Task: find the pressure at which the maximum atomic spin moment of MnTe (NiAs type) reaches 3.32 μB, within 0.03 μB. Calculations use PBEsol in VASP 6.6.1. Results can be obtained only for 0, 2, 4 and 6 GPa.

First run, at 0 GPa: 3.75 μB.
The first run used a setting at the end of the range. Its result was too high. Only settings on one side remain. The next run uses 4 GPa. It gives 3.33 μB.
The result is close enough to 3.32 μB. The search ends here, after two runs.